I ask which of 12 crystals of space group C2/m has a volume per atom of 13.815 Å³, within 0.700 Å³, and calculate the volume per atom one candidate at a time with revPBE in SIESTA. For guidance, the table below gives the known mean atomic mass of each candidate.

```
candidate   mean atomic mass (u)
Sr2HfSnN4                   66.1
ZnSiO3                      28.3
TiO2                        26.6
CdBiS2Br                    93.1
Cd5Te4Se                   115.1
Ta4Co7Cu                   100.0
VNi4Mo                      63.6
Co2NiRuSi8                  41.9
FeNi3                       58.0
Ti5C2N3                     30.5
Nb5C2N3                     53.1
Sn5Te4Se                   118.3
```

For crystals of space group C2/m, earlier results indicate that the volume per atom is mostly larger where the mean atomic mass is higher. This guides my choice.

I start with TiO2, whose volume per atom comes out as 12.409 Å³.

Since the value is too low, the next candidate should have a higher mean atomic mass. I take Ti5C2N3 (30.5 u), which yields 9.967 Å³.

Against expectation, Ti5C2N3 moves the result away from the target. The mean atomic mass clearly does not tell the whole story. With the result below the target, I move to Co2NiRuSi8, whose mean atomic mass of 41.9 u is higher. The calculation gives 13.786 Å³.

The value agrees with 13.815 Å³ within the tolerance, so this crystal is the answer to the search.